For 11 crystals of space group C2/m, the question is which one reaches a formation energy of -2.750 eV/atom within 0.080 eV/atom. One candidate after another is calculated with PBEsol, using CP2K. Known from earlier calculations, the mean nearest-neighbour distance of the candidates is as follows.

```
candidate	mean nearest-neighbour distance (Å)
HfSi3O8	1.81
Sr4GeSnO8	2.10
V2CdO6	1.77
V2Cd2O7	1.81
TaSN	2.07
MgAs2O6	1.75
Cd5TeSe4	2.79
TiRuBi2O6	2.07
Ta6CN2	2.15
Nb2S5	2.27
MgNb2O6	1.88
```

Previous results show a trend within crystals of space group C2/m: a larger mean nearest-neighbour distance mostly goes with a higher formation energy. The search uses this to choose. The first candidate is Cd5TeSe4, with a calculated formation energy of -0.416 eV/atom. Too high a result leads to MgNb2O6, a candidate with a smaller mean nearest-neighbour distance (1.88 Å). The calculation gives -2.698 eV/atom. In total two runs were needed to find the crystal that was looked for.